We want to find the biaxial strain in the (001) plane at which W2TeO9 (P4/mmm) has a mean nearest-neighbour distance of 1.909 Å, give or take 0.002 Å. To find it, we run r2SCAN in VASP. The set of possible runs is limited to -2, -1, 0, +1 and +2 %.

The first run, at 0 %, gives 1.892 Å. The value so far is too low. We know that stretching a crystal usually moves its atoms apart, so the next setting should lie on the side that corrects this. That points to +2 %, which gives 1.909 Å. So the result falls within the tolerance, and the search is finished after two runs.